Selecting from crystals that contain niobium by mean nearest-neighbour distance

The task: find, among 8 crystals that contain niobium, a crystal whose mean nearest-neighbour distance equals 2.41 Å to within 0.03 Å. PBEsol calculations in GPAW 26.7.0 handle one candidate at a time.

The mean atomic mass is known beforehand for every candidate, as the table shows.

| candidate | mean atomic mass (u) |
|---|---|
| NbP (zinc blende) | 61.9 |
| NbAl10W (P321) | 45.5 |
| NbAs (WC type) | 83.9 |
| HfNb2Pb3O9 (Cmmm) | 75.3 |
| TiTaNbN3 (Imm2) | 60.6 |
| TaNbP2O8 (Pm) | 38.6 |
| NbWSi4 (Cmmm) | 64.8 |
| NbNO (I4_1md) | 41.0 |

Earlier results for crystals that contain niobium show that those with a higher mean atomic mass mostly have a larger mean nearest-neighbour distance. We use this to guide the choice.

The search begins with TaNbP2O8 and obtains 1.80 Å.

That is too low, so we take a crystal with a higher mean atomic mass: NbWSi4, with 64.8 u. It gives 2.64 Å.

A linear estimate from the last two results suggests a mean atomic mass of roughly 57.6 u. The closest remaining candidate is TiTaNbN3 (60.6 u), which yields 2.13 Å.

A straight line through the last two results places the target at a mean atomic mass of about 62.9 u. Among the remaining candidates, NbP comes nearest, with 61.9 u, and gives 2.39 Å.

With this the target 2.41 Å is reached, and this crystal is our answer. The search uses four runs.